**Search among crystals that contain hafnium for a wanted mean nearest-neighbour distance**

Among 11 crystals that contain hafnium, one with a mean nearest-neighbour distance of 2.1939 Å to within 0.0300 Å was sought. Candidates were calculated one at a time with r2SCAN in VASP 6.6.1. The table that follows gives the mean atomic mass of each candidate, known in advance.

| candidate | mean atomic mass (u) |
|---|---|
| Hf2Ti4C3N3 (Cm) | 52 |
| ZrHf2TaSi4 (Pmm2) | 93 |
| HfTiTe2 (P-62m) | 120 |
| HfSiO4 (I4_1/amd) | 45 |
| Zr4HfN5 (Immm) | 61 |
| KHf2BiO6 (P4/mmm) | 70 |
| Hf3SnO8 (P2/m) | 65 |
| HfSiSe (P4/nmm) | 95 |
| Zr2Hf2SeS7 (Cm) | 70 |
| HfSiO4 (I-4m2) | 45 |
| Hf3TiO8 (I-42m) | 59 |

For crystals that contain hafnium, earlier results indicate that the mean nearest-neighbour distance is mostly larger where the mean atomic mass is higher. This relation was used to choose candidates.

The search opens with ZrHf2TaSi4, whose mean nearest-neighbour distance comes out at 2.6577 Å.

As the value is above the target, Hf3SnO8 is chosen next for its lower mean atomic mass of 65 u, and it gives 2.0730 Å.

Since the value is below the target, the next choice is KHf2BiO6, whose mean atomic mass is higher at 70 u. The result is 2.2004 Å.

The search thus ends with this crystal, which meets the target within the tolerance.